Among 11 crystals of space group P4/m, we want one with a maximum zone-centre phonon frequency without LO shift of 833.33 cm⁻¹, give or take 20.00 cm⁻¹. The calculations use MACE-MPA-0 in MACE 0.3.16 and treat one candidate per run. We start from the volume per atom of the candidates, taken from earlier calculations and collected in the table below.

| candidate | volume per atom (Å³) |
|---|---|
| Li2TaSbO6 | 11.616 |
| Na2TaNbO6 | 12.377 |
| Co4Ni5Pd | 11.593 |
| Sr2ZrNbO6 | 13.958 |
| CaHfB4C4 | 9.364 |
| Ti4NbRu5 | 14.846 |
| CrReTe6 | 31.989 |
| Al5CoNi4 | 11.931 |
| Sr2HfSnO6 | 13.817 |
| Li2TaAsO6 | 10.634 |
| Sr2ZrHfO6 | 14.197 |

The search is guided by a trend seen in earlier results for crystals of space group P4/m. Those with a larger volume per atom mostly have a lower maximum zone-centre phonon frequency without LO shift. For the first candidate, CaHfB4C4, the calculation gives 1347.35 cm⁻¹. Since the value is too high, we pick Ti4NbRu5, whose volume per atom is larger at 14.846 Å³. The calculation gives 300.11 cm⁻¹. A straight line through the last two results puts the target at a volume per atom of about 12.055 Å³. Of the candidates left, Al5CoNi4 comes nearest (11.931 Å³), and it gives 343.93 cm⁻¹. The target lies above this result, so the search continues with Co4Ni5Pd, which has a smaller volume per atom of 11.593 Å³. It yields 267.93 cm⁻¹. Here the rule of thumb fails: the result for Co4Ni5Pd lies further from the target. The volume per atom is only part of the picture, and the search continues. Since the value is too low, we pick Li2TaAsO6, whose volume per atom is smaller at 10.634 Å³. The calculation gives 827.85 cm⁻¹. This is the crystal the search was looking for.